Finding a crystal with the required mean nearest-neighbour distance among crystals that contain titanium

Find which of 8 crystals that contain titanium has a mean nearest-neighbour distance within 0.020 Å of 2.185 Å. Each candidate is calculated in turn, using SevenNet-l3i5 in SevenNet 0.13.0. The mean atomic mass, already known for each candidate, is listed below.

| candidate | mean atomic mass (u) |
|---|---|
| Hf2TiMoSi4 (Pm) | 76.6 |
| Ti2Sn (P6_3/mmc) | 71.5 |
| TiFe2Sn (Heusler) | 69.6 |
| TiVSiC (R3m) | 34.7 |
| KLaTi2O6 (Pmm2) | 37.0 |
| TiTaCN (R3m) | 63.7 |
| TiPbTeO2 (P4/mmm) | 82.9 |
| NaTi2O4 (Imm2) | 26.1 |

In earlier results for crystals that contain titanium, the mean atomic mass and mean nearest-neighbour distance mostly rise together, a higher mean atomic mass going with a larger mean nearest-neighbour distance. This shapes the choice. Candidate 1 is TiFe2Sn, with a mean nearest-neighbour distance of 2.615 Å. Too high. We therefore take KLaTi2O6, whose mean atomic mass is lower (37.0 u), and obtain 2.070 Å. Too low, so TiTaCN is tried next, with its higher mean atomic mass of 63.7 u. Result: 2.169 Å. This is the crystal we were looking for, so the search ends here.